This section determines the strain along the line at right angles to a shortest lattice vector under uniaxial stress that brings the mean nearest-neighbour distance of Ga2InTeSe2 (single layer) to 2.545 Å, to within 0.001 Å, using r2SCAN as implemented in VASP 6.6.1. Calculations are available only at the settings 0, +1, +2 and +3 %.

The first run, at 0 %, gives 2.538 Å. At this stage the value was too low. It is known that stretching a crystal usually moves its atoms apart. The search therefore turned to +1 %, and the result was 2.542 Å. From the last two runs, a linear estimate puts the target at roughly +1.8 %. At +2 %, the nearest setting available, the result is 2.545 Å. This meets the target of 2.545 Å within the tolerance, and the search concludes after three runs.